The candidates are 9 germanium-doped crystals that contain aluminium, and the target is a substitution energy of −0.37 eV, within 0.07 eV. Calculations with PET-MAD-S 1.6 in UPET 0.3.1 treat them one at a time.

For each candidate, the distance to the site's neighbours is known from earlier calculations and appears in the following table.

| candidate | crystal structure | defect | mean distance to neighbours (Å) |
|---|---|---|---|
| Al2Ga4As5N | Pm | Ge-doped, cell of 24 atoms | 2.419 |
| AlPt3 | Cu3Au type | Ge-doped, cell of 32 atoms | 2.771 |
| Li5Al4 | C2/m | Ge-doped, cell of 72 atoms | 2.940 |
| Al3Ga4As7 | Cm | Ge-doped, cell of 28 atoms | 2.467 |
| AlW2Si3 | P4mm | Ge-doped, cell of 24 atoms | 2.680 |
| Ti6Al16Ir7 | Fm-3m | Ge-doped, cell of 29 atoms | 2.644 |
| TiTaAl4 | Imma | Ge-doped, cell of 24 atoms | 2.800 |
| AlP | wurtzite | Ge-doped, cell of 36 atoms | 2.391 |
| Al2BAs3 | P3m1 | Ge-doped, cell of 24 atoms | 2.047 |

Among germanium-doped crystals that contain aluminium, a larger distance to the site's neighbours mostly goes with a lower substitution energy, according to earlier results. The search uses this trend to pick the next candidate.

The search opens with Ge-doped Al3Ga4As7, at 1.36 eV.

A value that is too high calls for a larger distance to the site's neighbours, so Ge-doped Li5Al4, whose distance to the site's neighbours is 2.940 Å, is calculated next, giving −0.39 eV.

This is the crystal sought, and the search ends.